Calculations with PBEsol (GPAW) were used to establish which biaxial strain in the (001) plane brings the volume per atom of CuBr (zinc blende) to 22.25 Å³, with a tolerance of 0.01 Å³. Runs are restricted to 0, +1, +2 and +3 %.

Starting at 0 %, the calculation yields 22.09 Å³. Because stretching a crystal usually gives it more volume, a result that is too low points to +2 % as the next setting. That run gives 22.25 Å³. Since this is within the tolerance, no further runs are needed, and the search is complete after two runs.